A wanted mean nearest-neighbour distance and where to find it among crystals that contain silicon

Using PBE in the unnamed code, we calculate the mean nearest-neighbour distance of 11 crystals that contain silicon one at a time until we find one that reaches 1.849 Å within 0.040 Å. For each candidate the mean atomic mass is already known, as the following table shows.

```json
[
  {"candidate": "Ti2SiC", "structure": "Pmmn", "mean atomic mass (u)": 34},
  {"candidate": "CoRuSi4", "structure": "P4/mmm", "mean atomic mass (u)": 45},
  {"candidate": "SiGe3Sn2N8", "structure": "R-3m", "mean atomic mass (u)": 43},
  {"candidate": "SiO2", "structure": "C222_1", "mean atomic mass (u)": 20},
  {"candidate": "Si5GeN8", "structure": "I-4", "mean atomic mass (u)": 23},
  {"candidate": "Co8Si3Ge", "structure": "Pm", "mean atomic mass (u)": 52},
  {"candidate": "ZrHfSi2Se2", "structure": "P4mm", "mean atomic mass (u)": 81},
  {"candidate": "Ru2SiGe", "structure": "P4/mmm", "mean atomic mass (u)": 76},
  {"candidate": "Hf4TiTa3Si8", "structure": "Pmm2", "mean atomic mass (u)": 96},
  {"candidate": "Ta2SiC", "structure": "Pmmn", "mean atomic mass (u)": 100},
  {"candidate": "Ba2SiN2Cl2", "structure": "C2/m", "mean atomic mass (u)": 57}
]
```

Our choice is guided by earlier results for crystals that contain silicon, in which a higher mean atomic mass mostly went along with a larger mean nearest-neighbour distance.

Our first choice is Co8Si3Ge, for which we obtain 2.318 Å.

As the last result is too high, we pick SiO2, whose mean atomic mass of 20 u is lower, and find 1.620 Å.

A straight line through the last two results puts the target at a mean atomic mass of about 30 u. Of the crystals left, Ti2SiC comes nearest, with 34 u, and it gives 2.188 Å.

If we draw a straight line through the last two results, the target falls at a mean atomic mass of roughly 26 u. The closest remaining candidate is Si5GeN8, at 23 u, which yields 1.759 Å.

So the search comes to an end without finding the crystal. If the guiding rule holds, its mean atomic mass ought to lie between 23 u and 34 u, and the results gathered so far agree with that, but no candidate we have not yet tried has a mean atomic mass in this range. The closest value we obtained was 1.759 Å, for Si5GeN8.